The goal is the biaxial strain in the (10-10) plane that brings the volume per atom of ZnAlAsS (R3m) to 22.07 Å³, with a tolerance of 0.04 Å³. The runs use PBEsol in SIESTA. The available runs cover 0, +1, +2 and +3 % and no other settings.

A first run at 0 % returns 21.52 Å³. The value so far is too low. Since stretching a crystal usually gives it more volume, the search moves to +1 %, which gives 21.79 Å³. A straight line through the two latest results meets the target near +2.0 %, so the next run uses +2 % and returns 22.07 Å³. This value falls within the tolerance, and the search concludes.